We calculate the formation energy of 14 crystals that contain platinum one by one with PBE+D3(BJ) in the unnamed plane-wave code until one reaches -0.654 eV/atom within 0.020 eV/atom.

Each candidate comes with a known mean atomic mass, collected in the table below.

```json
[
  {"candidate": "ZrPtSe2S2", "structure": "P-3m1", "mean atomic mass (u)": 85},
  {"candidate": "ZrPtSe2S2", "structure": "Pm", "mean atomic mass (u)": 85},
  {"candidate": "PtSnSe4", "structure": "C2/m", "mean atomic mass (u)": 105},
  {"candidate": "Pt3Se4S2", "structure": "P3m1", "mean atomic mass (u)": 107},
  {"candidate": "TiPtTe2Se2", "structure": "P3m1", "mean atomic mass (u)": 109},
  {"candidate": "Pt2Se3S", "structure": "P3m1", "mean atomic mass (u)": 110},
  {"candidate": "Pt4Se3S5", "structure": "Pm", "mean atomic mass (u)": 98},
  {"candidate": "Pt3Te2Se4", "structure": "P3m1", "mean atomic mass (u)": 128},
  {"candidate": "HfPtSe4", "structure": "P2/m", "mean atomic mass (u)": 115},
  {"candidate": "Pt3Se4S2", "structure": "C2/m", "mean atomic mass (u)": 107},
  {"candidate": "NbPt3Se7S", "structure": "Pm", "mean atomic mass (u)": 105},
  {"candidate": "TiPtSe2S2", "structure": "P2/m", "mean atomic mass (u)": 78},
  {"candidate": "ZrPtS4", "structure": "C2/m", "mean atomic mass (u)": 69},
  {"candidate": "TiPtSe4", "structure": "P2/m", "mean atomic mass (u)": 93}
]
```

Earlier results for crystals that contain platinum show that those with a higher mean atomic mass mostly have a higher formation energy. This guides the choice of candidates.

We begin with ZrPtSe2S2 (Pm), which gives -0.895 eV/atom. We continue with PtSnSe4, whose mean atomic mass is higher at 105 u, because the last result is too low. This yields -0.374 eV/atom. A straight line through the last two results puts the target at a mean atomic mass of about 94 u. Of the remaining candidates, TiPtSe4 comes closest, with 93 u, and gives -0.658 eV/atom. The value lies within the tolerance, so this is the crystal in question and no further candidates need checking.